## Searching among crystals of space group C222 that contain antimony for a chosen formation energy

The task is to find, among 12 crystals of space group C222 that contain antimony, a crystal with a formation energy of -0.09 eV/atom, within 0.01 eV/atom. We calculate the formation energy for one candidate after another, with PBEsol in VASP. The table below summarizes the mean nearest-neighbour distance of each candidate, taken from earlier calculations.

| candidate | mean nearest-neighbour distance (Å) |
|---|---|
| NiSn8Sb | 2.7336 |
| B6SbAsP4 | 2.0011 |
| AgSn8Sb | 2.9151 |
| In3SbP2 | 2.6018 |
| AuPdSn4Sb4 | 2.8185 |
| Ga3SbAs2 | 2.4924 |
| Al3SbAs2 | 2.5035 |
| Sc2NbVAl4Sb4 | 2.7766 |
| AlIn2Sb3 | 2.7285 |
| AlGaInSb2As | 2.7322 |
| AlGa3In2Sb6 | 2.8335 |
| Al2SbAs | 2.5202 |

In earlier results for crystals of space group C222 that contain antimony, crystals whose mean nearest-neighbour distance is larger mostly have a formation energy that is higher. This gives us a reasonable order in which to try the candidates. The first candidate is AgSn8Sb, and its formation energy comes out as 0.03 eV/atom. This is too high, so we turn to a crystal with a smaller mean nearest-neighbour distance: AlIn2Sb3, whose mean nearest-neighbour distance is 2.7285 Å. It gives -0.08 eV/atom. The result lies within the tolerance, which makes this the crystal sought. No further candidates need to be checked.